Pressure and the density of AlGaIn2As4 (P3m1)

Target: a density of 5.10 g/cm³ (within 0.02 g/cm³) for AlGaIn2As4 (P3m1). The pressure is varied and each setting is calculated with PBEsol in VASP 6.6.1. Calculations are available only at 0, 1.5, 3 and 6 GPa.

First run: 3 GPa, giving 5.34 g/cm³.

The current result is too high, and pressure raises the density. The search therefore moves to 1.5 GPa. This gives 5.23 g/cm³.

The last two results, joined by a straight line, point to about −0.3 GPa. At 0 GPa, the nearest setting, the result is 5.10 g/cm³.

This satisfies the tolerance. No more settings are tried.